Tuning the electron affinity of Ge (diamond) by thickness of a hydrogen-capped film with (311) faces

At which thickness of a hydrogen-capped film with (311) faces does the electron affinity of Ge (diamond) come to 3.11 eV, within 0.03 eV? We answer this with PBE calculations in GPAW. Calculations are available only at 3.5, 5.2, 7 and 8.7 Å.

At 7 Å, the first calculation yields 3.54 eV.

A single run leaves the direction open, and the value is above the target. We therefore calculate at 3.5 Å as well and obtain 3.11 eV.

This result lies within the tolerance, which ends the search after two runs.